Which of 10 crystals of four elements has an effective electron mass of 0.394 mₑ, within 0.030 mₑ? We calculate the effective electron mass for one candidate at a time with PBEsol in VASP 6.6.1.

The table lists the band gap of each candidate from earlier calculations.

| candidate | structure | band gap (eV) |
|---|---|---|
| ScAl2InS6 | R3 | 1.894 |
| Mg4PbSe2S3 | I4mm | 0.979 |
| Li2LuYF8 | I-4 | 7.333 |
| Na2Mg2SbAs | Pccm | 1.033 |
| GaInCdS4 | P222 | 1.495 |
| Sr2Ca2GeSn | Pmn2_1 | 0.318 |
| Mg3CdSeS3 | Amm2 | 1.907 |
| Ba2SiGeN4 | I-4 | 2.377 |
| HfSi2SnO8 | Cmmm | 2.780 |
| AlGaB2O6 | R32 | 4.581 |

Among crystals of four elements, a larger band gap mostly goes with a larger effective electron mass. Earlier results show this, and the search uses it. First we calculate GaInCdS4. The effective electron mass is 0.192 mₑ. This falls short. The next candidate, HfSi2SnO8, has a larger band gap of 2.780 eV. Its result is 0.381 mₑ. This is the crystal the search looked for.